### Matching a target volume per atom within crystals that contain selenium

The question here is which of 14 crystals that contain selenium has a volume per atom of 26.199 Å³, within 0.500 Å³. We calculate the volume per atom for one candidate at a time with PBE in VASP.

Here are the candidates with their known mean atomic mass:

| candidate | structure | mean atomic mass (u) |
|---|---|---|
| MgPb2SeS2 | Immm | 97.0 |
| Li3PSeS3 | Amm2 | 28.4 |
| BiSe | rock salt | 144.0 |
| Mg6Te3Se2S | Cm | 59.9 |
| Mg3HgGe2Se8 | C2 | 75.0 |
| Fe6TeSe5 | R32 | 71.5 |
| Mg8Te3SeS4 | P3m1 | 49.0 |
| Zn2BeCdTe2Se2 | Cmm2 | 83.2 |
| Zn3HgTe2Se2 | P3m1 | 101.2 |
| BaPbSe2 | P4/mmm | 125.6 |
| Na2CdSe2O6 | R-3m | 37.5 |
| La2HfSe2N2 | P-6m2 | 91.8 |
| Cd5PbSe6 | P3m1 | 103.6 |
| Ge8Te3Se3S2 | Pmm2 | 79.1 |

In earlier results for crystals that contain selenium, the crystals with a larger volume per atom were mostly the ones with a higher mean atomic mass, so we use the mean atomic mass to guide the search.

First up is BiSe, with a volume per atom of 29.233 Å³.

That is too high. The next candidate, BaPbSe2, has a lower mean atomic mass (125.6 u) and gives 33.588 Å³.

For BaPbSe2, the value went the wrong way despite the rule of thumb. Clearly the mean atomic mass does not tell the whole story, but we keep going. To bring the value down, we choose a crystal with a lower mean atomic mass, namely Ge8Te3Se3S2 (79.1 u). The result is 24.628 Å³.

A straight line through the last two results puts the target at a mean atomic mass of about 87.3 u. Of the candidates left, Zn2BeCdTe2Se2 comes nearest (83.2 u), and it gives 26.215 Å³.

The result falls inside the tolerance, so this crystal is the one we were after.